We want to find, among 13 crystals of space group F-43m that contain germanium, one with a density of 9.27 g/cm³, give or take 0.30 g/cm³. I calculate the density with r2SCAN in VASP 6.6.1 for one candidate after the other.

The mean atomic mass of each candidate is already known and is listed below.

\begin{tabular}{lr}
\hline
candidate & mean atomic mass (u) \\
\hline
SiGe5N8 & 35.9 \\
BaSrHfGeO6 & 57.2 \\
TiMnIrGe & 91.9 \\
GeSn5N8 & 55.6 \\
Mg2CuGe & 46.2 \\
SiGe6O8 & 39.5 \\
Fe2CoGe & 60.8 \\
TiGeO4 & 30.7 \\
MnCoAuGe & 95.9 \\
ZrMnIrGe & 102.8 \\
HfMnIrGe & 124.6 \\
MnCoRhGe & 72.4 \\
MnNiRhGe & 72.3 \\
\hline
\end{tabular}

Among crystals of space group F-43m that contain germanium, a higher mean atomic mass has mostly gone with a higher density in earlier results. That helped decide which candidate to try. The first calculation, for MnCoAuGe, gave 10.63 g/cm³. Too high, so the search moved to a lower mean atomic mass. The next candidate, TiMnIrGe with 91.9 u, gave 11.45 g/cm³. The result for TiMnIrGe did not follow the rule of thumb and moved away from the target. The mean atomic mass is clearly not the only thing that matters, so I kept going. Since the result is above the target, I moved to a lower mean atomic mass and took MnCoRhGe (72.4 u), which gave 9.37 g/cm³. Since that is close enough to 9.27 g/cm³, this crystal is the one the search was meant to find, and the search ends after three runs.